# Screening crystals of space group P6_3mc that contain manganese for a target formation energy

Sought is the one among 8 crystals of space group P6_3mc that contain manganese whose formation energy equals −0.29 eV/atom within 0.05 eV/atom. Each candidate is calculated in turn with PBEsol using VASP 6.6.1. The mean atomic mass, already known, is listed for each candidate below.

| candidate | mean atomic mass (u) |
|---|---|
| MnInCu4 | 70.7 |
| K6MnO4 | 32.1 |
| Rb6MnO4 | 57.4 |
| MnAg6O4 | 69.7 |
| ZrHfMn4 | 81.6 |
| Na6MnO4 | 23.4 |
| NbMnFe4 | 61.9 |
| Li6MnO4 | 14.6 |

In earlier results for crystals of space group P6_3mc that contain manganese, those with a higher mean atomic mass were mostly the ones with a higher formation energy. This is used to pick the next candidate. First comes Li6MnO4, whose formation energy comes out as −1.69 eV/atom. Since the result is too low, the next candidate has a higher mean atomic mass. MnAg6O4, with 69.7 u, gives −0.30 eV/atom. With this crystal found, the search is complete after two runs.